The question was which of 10 crystals that contain vanadium had an elastic constant C44 of 121.21 GPa, within 6.00 GPa. It was answered by PET-OMat-S calculations in UPET 0.3.1, one candidate after another. Earlier calculations had already given the volume per atom for every candidate, as shown in the following table.

| candidate | structure | volume per atom (Å³) |
|---|---|---|
| ZrV2H4 | I4_1/a | 8.4 |
| HfTaVC3 | P3m1 | 10.9 |
| Li2NbVSe6 | P4/m | 22.1 |
| ScVC2 | R-3m | 10.6 |
| HfV | WC type | 18.3 |
| VGeSnC | P-4m2 | 18.6 |
| Sc7V | P-6m2 | 23.2 |
| VNi2RuSi8 | P4/mmm | 14.2 |
| VAg8 | I4/mmm | 17.7 |
| V3Ga2WC2 | P3m1 | 12.4 |

For crystals that contain vanadium, earlier results indicated that the elastic constant C44 is mostly lower where the volume per atom is larger. This was used to pick candidates.

The search started from HfV, which gave 16.79 GPa. Since the value was too low, HfTaVC3 was calculated next, as its volume per atom of 10.9 Å³ was smaller. The result was 205.71 GPa. From the last two results, a straight line pointed to a volume per atom of about 14.2 Å³. The remaining crystal closest to this was VNi2RuSi8, with 14.2 Å³. Its result was 93.15 GPa. A straight line through the last two results put the target at a volume per atom of about 13.4 Å³. Of the crystals left, V3Ga2WC2 came nearest (12.4 Å³), and it gave 141.85 GPa. The search ended without a match. Based on the results obtained and the rule that guided the search, the wanted crystal was expected to have a volume per atom between 12.4 Å³ and 14.2 Å³, but none of the untried candidates fell in that range. The closest result was that of V3Ga2WC2, at 141.85 GPa.